# Screening crystals that contain phosphorus for a chosen value of the minimum direct gap

We have 11 crystals that contain phosphorus and want one with a minimum direct gap of 0.749 eV, give or take 0.070 eV. The minimum direct gap is obtained from PBE calculations in VASP, for one candidate after another.

The mean atomic mass is already known for every candidate and is listed below.

| candidate | mean atomic mass (u) |
|---|---|
| Al2SbP (P-4m2) | 51.7 |
| Al5Sb2As2P (Imm2) | 55.9 |
| K2Pb2SbP (P3m1) | 107.6 |
| AlGa4InP6 (P3m1) | 50.5 |
| La2TaPO8 (Cm) | 51.5 |
| Al5AsP4 (I-4) | 33.4 |
| Ga4InP5 (Imm2) | 54.9 |
| GaB3Sb2P2 (R3m) | 51.0 |
| Ga3InAsP3 (P3m1) | 61.5 |
| AlIn2P3 (I-4m2) | 58.3 |
| Ga6As5P (P3m1) | 68.7 |

In earlier results for crystals that contain phosphorus, candidates with a higher mean atomic mass have mostly had a smaller minimum direct gap, which points the search in a useful direction.

1. For the first candidate, AlIn2P3, the calculation gives 1.150 eV.
2. The result lies above the target. We therefore move to Ga6As5P, with a higher mean atomic mass of 68.7 u, and obtain 0.327 eV.
3. Fitting a straight line to the last two results gives a mean atomic mass of about 63.4 u for the target. The best match left is Ga3InAsP3, with 61.5 u, and it gives 0.558 eV.

It is worth recording where this search finishes. The bounds on the mean atomic mass are 58.3 u and 61.5 u, fixed by the results so far and by the guiding rule, and no untried crystal falls between them. The best we managed was 0.558 eV, for Ga3InAsP3, after three runs in total.